Goal: find which of 10 crystals that contain oxygen has an electronic permittivity of 3.456, within 0.060. Candidates are calculated one at a time with r2SCAN in the unnamed code. Earlier calculations have already provided the band gap of every candidate:

```
candidate  structure  band gap (eV)
YAl3O6            R3            5.9
SiGe3N4O2         P1            3.9
MgTaNbO6     P-42_1m            2.8
MgZn4O5         Imm2            1.6
ZrO2        P4_2/mnm            4.1
La2AlInO6        R-3            4.9
RbIO3            R3m            3.2
AlCdNO        Pmc2_1            1.2
TiO2        P4_2/nmc            2.9
MgZn4S3O2       Imm2            1.3
```

Earlier results show that for crystals that contain oxygen the band gap and the electronic permittivity mostly move in opposite directions: a larger band gap, a lower electronic permittivity. The choice follows this rule. The first calculation, for SiGe3N4O2, gives 3.655. Above target. The next candidate, ZrO2, has a larger band gap of 4.1 eV and gives 4.670. ZrO2 breaks the rule of thumb, moving the result away from the target. So band gap is not all that counts, and the search goes on. Since the value is too high, we pick YAl3O6, whose band gap is larger at 5.9 eV. The result is 3.481. This crystal fits the target within tolerance, so the search stops here.